# Screening crystals of space group P-6m2 that contain iridium for a target volume per atom

Search among 10 crystals of space group P-6m2 that contain iridium for a volume per atom of 14.885 Å³, tolerance 0.100 Å³. Method: r2SCAN in VASP 6.6.1, one candidate per run.

Known mean atomic mass for all candidates:

```
candidate,mean atomic mass (u)
Cu6RhIr,84.55
Cu7Ir,79.63
NbIr6W,178.76
NbIr6Mo,167.77
Ir3Ru7,128.42
IrRu7,112.46
LiIr6P4,116.74
TaNbIr6,178.40
Co6NiIr,75.56
Pt6RhIr,183.20
```

Earlier results for crystals of space group P-6m2 that contain iridium show that a higher mean atomic mass mostly goes with a larger volume per atom. This guides the choice.

1. The first run is on NbIr6Mo. It gives 14.661 Å³.
2. The result is below target. We move to a higher mean atomic mass and pick TaNbIr6 (178.40 u). Result: 14.878 Å³.

This crystal fits the target 14.885 Å³. The search ends here, after two runs.